The question was at which strain along [010] under uniaxial stress the volume per atom of Cu3SeC (Amm2) would reach 12.581 Å³, within 0.005 Å³. Calculations with PET-MAD-S 1.6 in UPET were used to answer it. Only the settings -1.6, -0.8, 0, +0.8 and +1.6 % were open to calculation.

A first run was made at 0 %. It gave 12.601 Å³.

Because stretching a crystal usually gives it more volume, and the value up to this point was too high, -0.8 % was taken as the next setting. It yielded 12.578 Å³.

Since the value was within the tolerance, the search concluded, having required two runs in all.

By interpolation between the runs, exactly 12.581 Å³ corresponded to about -0.696 %.